This section identifies which of 16 crystals of space group F-43m has a mean nearest-neighbour distance of 1.9079 Å, within 0.0400 Å. We calculated candidates one by one with PBEsol in SIESTA 5.4.2. The table gives the mean atomic mass, known beforehand for all candidates.

| candidate | mean atomic mass (u) |
|---|---|
| Cu4AgSn | 80.1 |
| Li2AuSn | 82.4 |
| ZnSnN2 | 53.0 |
| InCuAgAu | 120.8 |
| Zn4TeO7 | 41.8 |
| BaTaAlPbO6 | 64.8 |
| Mg2AuSn | 91.1 |
| YCu4Pt | 89.7 |
| Li2AlPt | 59.0 |
| Li2AuBi | 105.0 |
| Li2CuSn | 49.0 |
| GaMo4Se8 | 83.5 |
| Ni2AgSn | 86.0 |
| BaSrTiSnO6 | 48.8 |
| Li2InNi | 46.8 |
| MgZnGa4O8 | 35.5 |

Earlier results for crystals of space group F-43m show that those with a higher mean atomic mass mostly have a larger mean nearest-neighbour distance. We used this to guide the choice.

The first calculation, for Li2AlPt, gives 2.6087 Å.

The result exceeds the target. Zn4TeO7, with its lower mean atomic mass of 41.8 u, gives 1.9244 Å.

This is the crystal that was sought.